Looking for the right density among crystals of space group C2/m that contain selenium

Which of 8 crystals of space group C2/m that contain selenium has a density of 6.3 g/cm³, within 0.1 g/cm³? We calculate the density with PBE in the unnamed plane-wave code, one candidate at a time. The table below lists the mean atomic mass of each candidate, which is already known.

```
candidate,mean atomic mass (u)
Nb2PdSe4,87
Cd2TeSe5,93
Bi2Se3,131
WSe2,114
HfSn3Se8,97
Si4Se3,50
Ti3Se,56
MnBi4Se7,120
```

To choose the next candidate, we use a trend seen in earlier results for crystals of space group C2/m that contain selenium: those with a higher mean atomic mass mostly have a higher density.

1. The first candidate is Ti3Se, and its density comes out as 3.7 g/cm³.
2. The result is below the target. We therefore pick a crystal with a higher mean atomic mass, WSe2 (114 u), and get 7.8 g/cm³.
3. A linear estimate gives a mean atomic mass of about 93 u for the target. The nearest remaining candidate is Cd2TeSe5 (93 u), which gives 6.3 g/cm³.

We are within the tolerance now, so the search stops here with this crystal after three runs.